The aim is to find the strain along [001] under uniaxial stress at which the transverse strain of SiGeSn (Pmm2) reaches −0.405 %, within 0.040 %. Calculations with SCAN in VASP are used. Runs can be made at -1.5, -0.75, +0.75 and +1.5 % and at no other settings.

At +0.75 %, the first run yields −0.199 %.
The current value is too high, and a crystal that is stretched in one direction usually shrinks across it. The search therefore moves to +1.5 %, which yields −0.398 %.
With the target of −0.405 % met within tolerance, no further run is needed. The search took two runs.